## Screening films that contain silver by ionisation energy

This search covers 11 films that contain silver. The goal is an ionisation energy of 4.24 eV, within 0.08 eV. Each candidate is calculated in turn with r2SCAN in VASP.

The table below lists the mean nearest-neighbour distance of each candidate. These values come from earlier calculations.

```
candidate        crystal structure    film  mean nearest-neighbour distance (Å)
Ag2O(111)                    Pn-3m   5.6 Å                                2.063
Ag3PS4(100)                 Pmn2_1  15.1 Å                                2.219
BaAg2SnS4(010)                I222   7.1 Å                                2.504
AgInTe2(110)                 I-42d   6.8 Å                                2.750
Ag2S(010)                     Cmcm   6.9 Å                                2.403
InAgSe2(11-20)                R-3m   3.9 Å                                2.478
CdAg2SiTe4(100)              I-42m  12.5 Å                                2.608
CaAgAs(11-20)             P6_3/mmc   4.4 Å                                2.731
CuAgS(010)                    Pnma   7.9 Å                                2.268
Ag2SO4(010)                   Fddd   5.7 Å                                1.729
Ag2Te(001)                  P2_1/c  11.4 Å                                2.789
```

Earlier results for films that contain silver show a trend. Those with a larger mean nearest-neighbour distance mostly have a lower ionisation energy. This trend guides the choice of candidates.

The first candidate is Ag2O(111). Its ionisation energy comes out as 5.40 eV. The last result is too high. A larger mean nearest-neighbour distance should help, so CdAg2SiTe4(100) (2.608 Å) is calculated. It gives 5.64 eV. This goes against the rule of thumb. CdAg2SiTe4(100) moved the result away from the target. Factors other than the mean nearest-neighbour distance play a part. With the value too high, Ag2Te(001) follows, with a larger mean nearest-neighbour distance of 2.789 Å. It yields 4.28 eV. The search is complete after three runs. This crystal meets the target.